## Strain along [0001] under uniaxial stress required for a target mean nearest-neighbour distance in Si2GeSn (R3m)

We want to find the strain along [0001] under uniaxial stress that brings the mean nearest-neighbour distance of Si2GeSn (R3m) to 2.4509 Å, within 0.0007 Å. The mean nearest-neighbour distance is calculated with PET-MAD-S 1.6, using UPET. Calculations can be run only at the following settings: -1, -0.5, 0, +0.5 and +1 %.

The search begins at 0 %. The result is 2.4529 Å. So far the result is too high. It is known that stretching a crystal usually moves its atoms apart, and this points to -1 % as the next setting. That run gives 2.4458 Å. From the last two runs, a linear estimate places the target near -0.28 %. The run at -0.5 %, the nearest available setting, gives 2.4494 Å. The target of 2.4509 Å falls between the results of neighbouring settings -0.5 % and 0 %. Neither of these is within the tolerance, and there is no setting in between, so the search stops here. The closer of the two is -0.5 %, with 2.4494 Å. On a straight line between the two results, 2.4509 Å would be reached at about -0.29 %.